We determine, with HSE06 calculations in the unnamed code, the biaxial strain in the (10-10) plane that brings the minimum direct gap of AlAgS2 (P3m1) to 2.99 eV within 0.01 eV. Calculations are available only at -1, -0.5, 0, +0.5 and +1 %.

At 0 %, the first run yields 2.94 eV. This lies below the target, and the direction is not yet known. The second run, at +1 %, gives 2.78 eV.

Drawing a straight line through the last two results gives about -0.31 % for the target. We use -0.5 %, the nearest available setting, and obtain 2.99 eV. This run is within the tolerance, and the search concludes after three runs.